I wanted to find the share of Li replaced by Na at which Li3TaSe3S (R3m) has a volume per atom of 38.567 Å³ (tolerance 0.700 Å³), so I ran the unnamed code with PBEsol at several settings. The settings available to me are 0, 33.3, 66.7 and 100 %, and nothing in between.

My first run, at 33.3 %, gave 33.420 Å³. The result fell short of the target. I needed a second point to find the direction, so I tried 0 %. That gave 29.200 Å³. A linear estimate from the two latest runs gives about 74 %. The nearest available setting is 66.7 %, and there the result was 38.237 Å³. Close enough to the target, so I stopped here.

Listed in the order I made them, these are all the runs mentioned above.

```
share replaced (%)  volume per atom (Å³)
33.3                              33.420
0                                 29.200
66.7                              38.237
```